### Finding the biaxial strain in its plane that gives Nb3SnSe2S6 (single layer) a chosen work function

At which biaxial strain in its plane does the work function of Nb3SnSe2S6 (single layer) reach 5.446 eV? We allow a tolerance of 0.005 eV and find the answer with PBEsol calculations in GPAW. The settings available to us are limited to 0, +1.5, +3 and +6 %, so the search has to stay within these values.

As a starting point we choose 0 %, and the calculation gives 5.346 eV. With +3 %, the next run gives 5.449 eV. We chose this setting because the first run, made at one end of the range, gave a value that was too low, which leaves only the settings on one side. That result lies within the tolerance, and we can stop here. The search took two runs. An interpolation between the runs places exactly 5.446 eV at roughly +2.91 %.